### Search among crystals of space group R-3 that contain oxygen for a wanted maximum atomic spin moment

Calculations with PBE in GPAW were run one candidate at a time to find which of 8 crystals of space group R-3 that contain oxygen had a maximum atomic spin moment of 3.50 μB, within 0.10 μB. The table below gives the volume per atom for each candidate, taken from calculations made earlier.

| candidate | volume per atom (Å³) |
|---|---|
| TiMnO3 | 10.981 |
| FeCo3O8 | 8.163 |
| FeCuC2O6 | 9.838 |
| FeNiO3 | 9.200 |
| TiFeO3 | 10.548 |
| FeCoO3 | 9.413 |
| MnSnO3 | 12.402 |
| MnFeO3 | 9.993 |

For crystals of space group R-3 that contain oxygen, earlier results had shown that the volume per atom and the maximum atomic spin moment mostly rose together, with a larger volume per atom giving a larger maximum atomic spin moment. We relied on this when choosing.

The calculation for the first candidate, MnSnO3, gave 4.34 μB.

Since the value was too high, the next candidate had a smaller volume per atom. This was TiMnO3, with a volume per atom of 10.981 Å³, and it gave 4.21 μB.

With the result too high, we chose MnFeO3, whose volume per atom of 9.993 Å³ was smaller. Its calculation gave 3.51 μB.

That result matched 3.50 μB within the tolerance, so the search stopped after three runs.